Here we look for a biaxial strain in the (001) plane that brings the minimum direct gap of Au2C2SN2O (Pm) to 3.03 eV. The tolerance is 0.01 eV. The runs use TPSSh in VASP 6.6.1. The crystal structures were relaxed beforehand with a different method, HSE06+D3. Pick from 0, +1, +2 and +3 %. Those are the only settings we can run.

First run: at +1 %, we get 3.06 eV. The result is too high. To see which way to go, we need a second run. At +2 % we get 3.09 eV.

Using a straight line through the last two runs, we expect the target near 0.0 %. The closest setting is 0 %, and it gives 3.03 eV. Good, that is within the tolerance. No more runs are needed.

Here are all the runs from above, in the order in which they were done.

| strain (%) | minimum direct gap (eV) |
|---|---|
| 1 | 3.06 |
| 2 | 3.09 |
| 0 | 3.03 |